Which of 9 crystals that contain silicon has an effective electron mass of 0.38 mₑ, within 0.01 mₑ? To find out, the effective electron mass is calculated with PBE+D3 in SIESTA 5.4.2 for one candidate at a time. Before these calculations, all structures were relaxed with PBE.

Values of the minimum direct gap, known from earlier calculations, are available for all candidates and are gathered below.

```
candidate         minimum direct gap (eV)
SiC (P6_3mc)                        2.853
Li8SiGeO8 (Amm2)                    4.445
ZnAl6SiN8 (Pm)                      3.898
Si2Ge3SnN8 (Pm)                     2.081
Si3Ge3N8 (Cc)                       3.223
ZnSiS3 (R3c)                        0.501
Si4GeSnN8 (Pm)                      2.937
Mg2SiSnN4 (I-4)                     2.444
SnSiO4 (P-42_1m)                    1.527
```

In the search that follows, one guide is the trend seen earlier for crystals that contain silicon: where the minimum direct gap is larger, the effective electron mass is mostly larger as well.

A first calculation, for Si2Ge3SnN8, yields an effective electron mass of 0.30 mₑ. Being too low, the value points to a larger minimum direct gap. Accordingly, Si4GeSnN8 (2.937 eV) is calculated next, giving 0.47 mₑ. Drawing a straight line through the last two points, one expects the target at a minimum direct gap of roughly 2.484 eV. The nearest remaining crystal is Mg2SiSnN4, with 2.444 eV, which yields 0.25 mₑ. A linear estimate from the two latest results places the target near a minimum direct gap of 2.735 eV. Among the remaining candidates, SiC (2.853 eV) is closest, and its result is 0.38 mₑ. The crystal sought is therefore this one, found within the tolerance of the target after four runs.